NbSeS (P3m1): adjusting number of layers to reach a chosen density of states near the Fermi level

We look for the number of layers that gives NbSeS (P3m1) a density of states near the Fermi level of 0.621 states/eV per atom, to within 0.005 states/eV per atom, using PBE in GPAW 26.7.0. Before these calculations, another method, PBE+D3(BJ), relaxes the crystal structures. The only settings we can calculate are 1, 2, 3 and 4 layers.

We start at 3 layers and get 0.595 states/eV per atom. The result lies below the target. To find out which way to go, we run at 4 layers and get 0.586 states/eV per atom. Wrong direction. The next run at 2 layers, on the opposite side, gives 0.620 states/eV per atom. The result falls within the tolerance, and the search ends.